This section determines the strain along [100] under uniaxial stress at which the minimum direct gap of ZnSnAsP (I2_12_12_1) reaches 0.74 eV, within 0.01 eV, using GLLB-SC calculations in GPAW 26.7.0. The crystal structures were relaxed beforehand with HSE06. Runs can be carried out at 0, +1.2, +2.4 and +3.6 %, and at no other setting.

The search begins at +3.6 %, where the result is 0.67 eV. The value from the first run, made at the end of the available range, is too low. The search accordingly moves to the settings that remain on one side, beginning with +2.4 %, which gives 0.74 eV. This satisfies the tolerance, which concludes the search.